Finding the biaxial strain in the (10-10) plane that sets the strain normal to the plane of LiTaO3 (R3c)

At which biaxial strain in the (10-10) plane does the strain normal to the plane of LiTaO3 (R3c) reach 1.00 %, within 0.09 %? We answer this with PET-MAD-S 1.6 calculations in UPET 0.3.1. The search is limited to -1.6, -0.8, +0.8 and +1.6 %. Runs at other settings are not possible.

We start at +1.6 %. The result is -0.85 %. The current value is too low, and a crystal that is stretched in a plane usually gets thinner across it. We therefore try +0.8 % and get -0.44 %. From the last two runs, a straight line hits the target at roughly -2.01 %. At -1.6 %, the closest setting, the result is 0.97 %. That matches 1.00 % within the tolerance, and the search is done.

All runs described above are listed here in order.

\begin{tabular}{lr}
\hline
strain (\%) & normal strain (\%) \\
\hline
1.6 & -0.85 \\
0.8 & -0.44 \\
-1.6 & 0.97 \\
\hline
\end{tabular}